We want to find the share of Ru replaced by Al at which LaRu2 (cubic Laves) attains a formation energy of −0.472 eV/atom, to within 0.020 eV/atom. This is done with a series of calculations using PBE in CP2K. The calculations, however, can only be carried out at 0, 25, 50, 75 and 100 %, and at no other settings.

A first calculation at 0 % returns −0.036 eV/atom. With the first setting at the end of the range giving a value that is too high, there is only one direction left in which to look. The search therefore continues with 25 %, which yields −0.242 eV/atom. A linear estimate from the last two runs places the target at roughly 53 %, so the next run is at the nearest available setting, 50 %. It gives −0.376 eV/atom. From the last two points, a straight line hits the target at about 68 %. Running at 75 %, as close as the settings allow, yields −0.430 eV/atom. A straight line through the last two runs reaches the target at about 94 %. The nearest available setting is 100 %, and there the result is −0.486 eV/atom. This lies within the tolerance of the target, so the search ends here.